Matching a given volume per atom among crystals that contain antimony

This section searches 11 crystals that contain antimony for one whose volume per atom is 22.2 Å³, within 0.5 Å³. Each candidate is calculated separately with PBEsol in VASP. The following table gives the known mean atomic mass of every candidate.

```
candidate       structure  mean atomic mass (u)
B4Sb2AsP            I-42m                    49
GaPb2SbO6          P4/mmm                    70
GaSb                I-4m2                    96
Al3SbN2              P3m1                    38
PtSb4                Ccce                   136
CaZn2SbAs            P3m1                    74
EuZn2SbP             P3m1                    87
GaSbSe3                Cc                    86
Sb2O3                Pccn                    58
LiNi3AgSbO8           R3m                    39
MnIrSb       half-Heusler                   123
```

The choice was guided by a trend found in earlier results for crystals that contain antimony: where the mean atomic mass is higher, the volume per atom is mostly larger as well.

The first candidate is GaSbSe3, with a calculated volume per atom of 26.7 Å³. To lower the result, a candidate with a lower mean atomic mass is selected: Sb2O3 (58 u), giving 16.2 Å³. A linear estimate based on the two most recent results suggests a mean atomic mass near 74 u. Calculated next is CaZn2SbAs, the nearest remaining at 74 u, giving 22.6 Å³. Its value lies within the tolerance, and it is thus the crystal sought.